**Matching the volume per atom of Al2Ga6P7N (Pm) to a target by changing the biaxial strain in the (100) plane**

The aim is to find the biaxial strain in the (100) plane at which Al2Ga6P7N (Pm) has a volume per atom of 19.942 Å³, to within 0.040 Å³. Calculations use PBE in Quantum ESPRESSO 7.5. The available settings are -1.6, -0.8, 0, +0.8 and +1.6 %. No other settings can be run.

We start at −1.6 %. The result is 19.087 Å³.

So far the value is too low. We know that stretching a crystal usually gives it more volume. The search therefore moves to 0 % and obtains 19.522 Å³.

From a straight line through the last two points, the target lies at about +1.54 %. The run at +1.6 % gives 19.965 Å³.

The result meets the target of 19.942 Å³ within the tolerance. The search ends after three runs.

Table of all runs, in the order carried out:

```
strain (%)  volume per atom (Å³)
−1.6                      19.087
0                         19.522
1.6                       19.965
```